At what strain along [11-20] under uniaxial stress does the volume per atom of Al5GaP6 (P31m) reach 20.316 Å³, within 0.008 Å³? This is determined by calculations with PBEsol in Quantum ESPRESSO. The available settings are limited to -0.5, 0, +0.5 and +1 %, and no runs can be made at other values.

Starting at 0 %, the result is 20.369 Å³. The value obtained is too high. Physically, stretching a crystal usually gives it more volume. The search accordingly proceeds to -0.5 %, with a result of 20.319 Å³. This agrees with the target of 20.316 Å³ within the tolerance. The search stops.